The pressure at which WMo3Te3Se5 (P3m1) attains a mean nearest-neighbour distance of 2.586 Å, within 0.002 Å, is sought through calculations with rev-vdW-DF2 in VASP. The runs are restricted to 0, 2, 4 and 8 GPa.

The search starts at 0 GPa, with 2.595 Å. It is known that pressure usually brings the atoms closer together. As the value obtained so far is too high, 4 GPa is chosen next and yields 2.577 Å. A linear estimate places the target at about 2.0 GPa. The run at the nearest setting, 2 GPa, yields 2.586 Å. This meets the target within the tolerance and concludes the search.